### A crystal with the wanted Young's modulus among crystals that contain tantalum

Which of these 8 crystals that contain tantalum has a Young's modulus of 422.0 GPa, within 10.0 GPa? The Young's modulus is calculated with PET-OMat-S in UPET, one candidate at a time.

Earlier calculations give the formation energy of each candidate, listed below.

| candidate | structure | formation energy (eV/atom) |
|---|---|---|
| Ta2Nb2CN2 | I-4m2 | −0.83 |
| Ta2NbAl9 | C2/m | −0.35 |
| Zr2Ta3N5 | I4/mmm | −1.26 |
| Ta2Nb3Mo | P-3m1 | −0.02 |
| Ta5SiB2 | I4/mcm | −0.67 |
| Ta2VMoSi8 | P4/mmm | −0.41 |
| TaVC2 | R3m | 0.02 |
| TaW2Si6 | C2/m | −0.35 |

Earlier results for crystals that contain tantalum show that those with a higher formation energy mostly have a lower Young's modulus. This helps decide which candidate to try next.

We start with Ta2Nb2CN2, which gives 438.4 GPa.

Too high. We move to a higher formation energy and try Ta5SiB2 (−0.67 eV/atom), which gives 421.9 GPa.

That matches the target of 422.0 GPa, so the search ends here.